Sought: a crystal among 14 films with (001) faces that contain oxygen with an ionisation energy of 7.183 eV, to within 0.100 eV. Calculations use HSE06@PBE in GPAW, one candidate after another. The crystal structures were relaxed beforehand with PBE. The following values of band gap for the candidates come from earlier calculations.

```
candidate      crystal structure                     film  band gap (eV)
ZrHfO4(001)                 P2_1                   15.9 Å           4.23
Na2SO4(001)                 Fddd                    6.2 Å           6.33
NaBiO2(001)                 C2/c                    7.2 Å           2.21
ZnWO4(001)                  P2/c                    7.5 Å           4.56
ZrGeSeO3(001)                  –  11 Å, Se at the surface           1.19
GeSnO4(001)               P2_1/c                   10.3 Å           2.68
GeO2(001)                      –   7 Å, Ge at the surface           2.01
ZrSO(001)                  P2_13                    8.6 Å           3.25
ZrO2(001)               I4_1/amd                   16.2 Å           5.04
ZrSiO4(001)               I4_1/a                   10.6 Å           6.05
HfSiO4(001)               I4_1/a                   10.5 Å           6.55
LiInO2(001)             I4_1/amd                    9.5 Å           2.42
ZnO(001)               rock salt                    4.3 Å           2.37
GaBiO3(001)                 C2/m                   13.8 Å           3.20
```

For films with (001) faces that contain oxygen, earlier results show that the ionisation energy is mostly higher when the band gap is larger, so the next candidate is chosen with that in mind. The search starts with ZrSiO4(001), which gives 8.674 eV. Too high, so the search moves to a smaller band gap. ZrHfO4(001), at 4.23 eV, gives 5.552 eV. By a straight line through the last two results, the target lies at a band gap of roughly 5.18 eV. Next is ZrO2(001) (5.04 eV), with a result of 7.155 eV. This crystal meets the target within the tolerance, which ends the search.